At what pressure does the volume per atom of Sb2Te3 (R-3m) reach 29.676 Å³, to within 0.300 Å³? This is answered with a series of PET-MAD-S 1.6+D3(BJ) calculations in UPET 0.3.1. The workflow supports runs at the following settings only: 0, 2, 4 and 8 GPa.

The search begins with a run at 8 GPa. The result is 27.744 Å³.

Because pressure lowers the volume per atom and the current value is too low, the workflow selects 2 GPa as the next setting. It returns 30.945 Å³.

A straight line through the last two runs reaches the target at about 4.4 GPa. The nearest available setting is 4 GPa, which gives 29.596 Å³.

This meets the target of 29.676 Å³ within the tolerance, which concludes the search.